The aim is to find, among 9 crystals of space group Pm-3m, one with a volume per atom of 14.34 Å³ to within 0.80 Å³. Each candidate is calculated in turn with r2SCAN in VASP 6.6.1. For every candidate, the mean atomic mass is known beforehand and given below.

```json
[
  {"candidate": "SnPb3S4", "mean atomic mass (u)": 108.57},
  {"candidate": "SnPb3Se4", "mean atomic mass (u)": 132.02},
  {"candidate": "SnPb3Te4", "mean atomic mass (u)": 156.34},
  {"candidate": "SrPb3O4", "mean atomic mass (u)": 96.65},
  {"candidate": "Al3InN4", "mean atomic mass (u)": 31.47},
  {"candidate": "Ti3GaN4", "mean atomic mass (u)": 33.67},
  {"candidate": "NiPd3Si8", "mean atomic mass (u)": 50.22},
  {"candidate": "Al8Co3Ni", "mean atomic mass (u)": 37.61},
  {"candidate": "CaB6", "mean atomic mass (u)": 14.99}
]
```

For crystals of space group Pm-3m, earlier results link a higher mean atomic mass to a larger volume per atom in most cases. Candidates are picked with this in mind.

The first result, for NiPd3Si8, is 15.27 Å³.

The result exceeds the target. We move to a lower mean atomic mass and take Al8Co3Ni (37.61 u), which yields 14.76 Å³.

With this, the crystal that was looked for is found.